Goal: an elastic constant C44 of 49.40 GPa, within 2.00 GPa, among 12 crystals that contain phosphorus. The elastic constant C44 comes from LDA calculations in CP2K 2026.2, one candidate at a time.

The following table shows the mean nearest-neighbour distance of the candidates, as obtained in earlier calculations.

| candidate | structure | mean nearest-neighbour distance (Å) |
|---|---|---|
| In4SbAsP2 | P-42m | 2.59 |
| BPS4 | I-4 | 1.94 |
| Al3SbAsP | P3m1 | 2.43 |
| GaIn2SbP2 | P3m1 | 2.48 |
| MgSiP2 | I-42d | 2.31 |
| AlSbPN | R3m | 2.12 |
| Al2AsP | P-4m2 | 2.38 |
| ZrPCl | P3m1 | 2.55 |
| LaP | rock salt | 2.98 |
| Ga2PBr | R3m | 2.46 |
| InBAsP | P3m1 | 2.13 |
| Zn2SiGeP4 | I-4 | 2.27 |

Among crystals that contain phosphorus, the mean nearest-neighbour distance and the elastic constant C44 have mostly moved in opposite directions in earlier results: where the mean nearest-neighbour distance is larger, the elastic constant C44 is usually lower. The search uses this as a guide. The first candidate is LaP, and its elastic constant C44 comes out as 34.45 GPa. Too low, so I pick ZrPCl, whose mean nearest-neighbour distance is smaller at 2.55 Å. Its result is 10.50 GPa. Against the tendency, ZrPCl moved the value away from the target. Mean nearest-neighbour distance is clearly not all that counts. I continue. Since the value is too low, a smaller mean nearest-neighbour distance is needed. BPS4 has 1.94 Å and gives 55.13 GPa. A straight line through the last two results puts the target at a mean nearest-neighbour distance of about 2.02 Å. Of those left, AlSbPN comes nearest (2.12 Å). It gives 48.96 GPa. The search is complete after four runs, since this crystal is the one that was looked for.